Finding the pressure at which Be2PtRu (P4/mmm) attains a chosen lattice parameter a

I sought the pressure at which the lattice parameter a of Be2PtRu (P4/mmm) reaches 2.7841 Å within 0.0020 Å, using CHGNet 0.3.0 calculations in the chgnet package. Calculations can be carried out only at the following settings: 0, 2, 4, 6 and 8 GPa.

The initial calculation at 0 GPa resulted in 2.8067 Å.

It is known that pressure usually shortens the lattice parameters. As my value so far was too high, I moved to 2 GPa, where the calculation gave 2.7963 Å.

A straight line through the last two runs reaches the target at about 4.3 GPa. The nearest available setting is 4 GPa, which gave 2.7897 Å.

From a linear estimate through the last two points, the target should lie at roughly 5.7 GPa. I chose 6 GPa as the nearest available setting, which gave 2.7829 Å.

This lies within the tolerance around the target of 2.7841 Å, so I ended the search after four runs.